We run SIESTA 5.4.2 with PBEsol at several values of the pressure until the lattice parameter b of WSnO5 (Cc) lies within 0.004 Å of 4.832 Å. We restrict the calculations to the settings 0, 2, 4 and 6 GPa, since the setup admits no others.

At 0 GPa, the first calculation yields 4.860 Å.

So far the value is too high. We know that pressure usually shortens the lattice parameters. The next run therefore uses 2 GPa and returns 4.829 Å.

This is close enough to the target of 4.832 Å, and the protocol ends after two runs.